At what strain along [100] under uniaxial stress does the density of Ba2Sn3PbO9 (P4/mmm) come to 7.787 g/cm³, to within 0.006 g/cm³? I looked for it with r2SCAN, run in VASP. Any run would have to use one of 0, +1, +2 and +3 %.

At +3 %, the first result is 7.667 g/cm³. Right now the value is too low. Since stretching a crystal usually lowers its density, I moved to +1 %. The value there is 7.748 g/cm³. A straight line through the last two runs reaches the target at about 0.0 %. The nearest available setting is 0 %, which gives 7.788 g/cm³. This is close enough to 7.787 g/cm³. The search ends after three runs.